Looking through crystals of space group Pmmm for the required mean nearest-neighbour distance

My aim is a crystal among 11 crystals of space group Pmmm with a mean nearest-neighbour distance of 2.5909 Å, give or take 0.0300 Å. I run PBEsol calculations in VASP for one candidate after another.

For every candidate I already have the mean atomic mass, given in this table.

| candidate | mean atomic mass (u) |
|---|---|
| NiCuPdSn | 86.8 |
| ErZrC4 | 51.1 |
| Nb2Ni5Pd5 | 84.3 |
| W3GeO8 | 62.7 |
| TiAlCoRh | 59.2 |
| CuAgPdSn | 99.1 |
| MnFe2Ni5Pt4 | 103.4 |
| FeNi2 | 57.7 |
| SrCaMn2O5 | 35.3 |
| ZrHf2TaSi4 | 92.7 |
| Al4NiCu2Ru | 49.3 |

Earlier results for crystals of space group Pmmm indicate that the mean nearest-neighbour distance tends to be larger when the mean atomic mass is higher, so I chose candidates with this in mind.

The first calculation, for NiCuPdSn, gives 2.6549 Å. Since the result is too high, I moved to Nb2Ni5Pd5, whose mean atomic mass is lower at 84.3 u. The result is 2.6100 Å. With this result, I have found the crystal I was looking for, after two runs.